The aim is to find the strain along [001] under uniaxial stress at which the transverse strain of TaAl3 (I4/mmm) reaches 0.410 %, to within 0.040 %. The transverse strain is calculated with PET-OMat-S in UPET. Calculations are available only at the following settings: -2, -1, +1 and +2 %.

The first setting tried is +1 %, and the value there is -0.225 %.

As the result to date is too low, and because a crystal that is stretched in one direction usually shrinks across it, the search moves to -1 %. This gives 0.210 %.

The last two runs, joined by a straight line, point to about -1.9 %. The nearest setting that can be used is -2 %, giving 0.434 %.

This value is acceptable, being within the tolerance, and the search concludes with three runs in all.

The complete record of these runs follows, arranged in the order in which they were performed.

| strain (%) | transverse strain (%) |
|---|---|
| 1 | -0.225 |
| -1 | 0.210 |
| -2 | 0.434 |